## Tuning the minimum direct gap of KTlO (C2/m) through the strain along [010] under uniaxial stress

We want to know the strain along [010] under uniaxial stress for which the minimum direct gap of KTlO (C2/m) comes to 2.70 eV within 0.01 eV. Calculations with mBJ, carried out in VASP, will tell us. All calculations start from structures that were relaxed with PBEsol in a previous step. You are limited to the settings -3.6, -2.4, -1.2 and 0 %, and no runs can be made at values in between.

As a starting point we take 0 %, and the result is 2.73 eV. Since the first run already sat at an end of the range and came out too high, the search can only move the other way. -1.2 % gives 2.71 eV. That is close enough to the target of 2.70 eV, and the search stops after two runs.